PBE+D3(BJ) calculations in VASP 6.6.1, one candidate at a time, are used to find which of 10 point defects in crystals that contain tin has a change in volume per atom of -1.358 % to within 0.080 %. Earlier calculations give the distance to the site's neighbours of each candidate:

| candidate | crystal structure | defect | mean distance to neighbours (Å) |
|---|---|---|---|
| ZrSnTe4 | P-3m1 | Sb-doped, cell of 24 atoms | 2.9712 |
| TiSnS4 | P3m1 | Sb-doped, cell of 24 atoms | 2.5772 |
| HfSn2SeS5 | P3m1 | P-doped, cell of 36 atoms | 2.6162 |
| Sn2Se3S | P-3m1 | 25% Nb | 2.6473 |
| ZrHfSnS6 | P3m1 | Se-doped, cell of 36 atoms | 2.6781 |
| TiSn2Se2S4 | Cm | 16.7% Cl | 2.6975 |
| ZrSnTeS3 | P3m1 | Bi-doped, cell of 36 atoms | 2.7776 |
| HfSn3SeS7 | Pm | In-doped, cell of 24 atoms | 2.6522 |
| ReSnSeS3 | P3m1 | W-doped, cell of 24 atoms | 2.4534 |
| SnSe2 | P6_3mc | In-doped, −3% biaxial strain in the (0001) plane, cell of 24 atoms | 2.7306 |

Among point defects in crystals that contain tin, a larger distance to the site's neighbours has mostly gone with a larger change in volume per atom in earlier results. The search uses this to pick candidates. Run 1, TiSn2Se2S4 with 16.7% Cl: 0.543 %. Above target. Next is Sb-doped TiSnS4, with a smaller distance to the site's neighbours of 2.5772 Å: -0.224 %. To bring the value down, W-doped ReSnSeS3 is chosen for its smaller distance to the site's neighbours (2.4534 Å). Result: -1.405 %. This crystal is the one that was looked for, and the search ends.